Calculations with PET-OMat-S in UPET were used to determine the biaxial strain in the (0001) plane for which AlCo (R-3m) reaches a density of 5.637 g/cm³, within 0.009 g/cm³. The available runs are restricted to -1, -0.5, 0, +0.5 and +1 %, and intermediate settings were not computed.

The first run, at +0.5 %, gives 5.508 g/cm³. Given that stretching a crystal usually lowers its density, a value that is too low points toward 0 %, and the run there gave 5.552 g/cm³. A straight line through the last two runs reaches the target at about -0.97 %. The nearest available setting is -1 %, which gives 5.642 g/cm³. This is within the tolerance, which ends the search after three runs.